# Finding the biaxial strain in the (0001) plane that gives Ag3AsS3 (R3c) its target band gap

The question for Ag3AsS3 (R3c) is at which biaxial strain in the (0001) plane its band gap reaches 0.98 eV, within 0.01 eV. We are answering it with PBE calculations in SIESTA. The crystal structures were relaxed beforehand with r2SCAN. Only -3.6, -2.4, -1.2 and 0 % are open to us as settings for the runs.

We started at 0 % and got 1.12 eV. A value that is too high from the very end of the range narrows things down to one side. Our next run therefore used -2.4 %, and it returned 0.98 eV. This meets the target of 0.98 eV within the tolerance, and the search is finished.